Finding the biaxial strain in the (0001) plane that gives WMo3C4 (P6_3/mmc) a chosen density

The question is which biaxial strain in the (0001) plane gives WMo3C4 (P6_3/mmc) a density of 10.563 g/cm³, with a tolerance of 0.040 g/cm³. Runs with PET-OMAD-S in UPET 0.3.1 settle it. We can run the calculation only at -2.4, -1.2, 0, +1.2 and +2.4 %.

We begin at 0 % and obtain 10.496 g/cm³. So far the value is too low. Given that stretching a crystal usually lowers its density, the search turns to -2.4 %, where the calculation yields 10.875 g/cm³.

The runs at -2.4 % and 0 % lie on either side of the target, so -1.2 %, between them, comes next. It returns 10.683 g/cm³. Between the neighbouring settings -1.2 % and 0 % the result passes the target of 10.563 g/cm³, but neither of them lands within the tolerance. The nearest result belongs to 0 % and equals 10.496 g/cm³. A straight line through both results meets the target at roughly -0.4 %.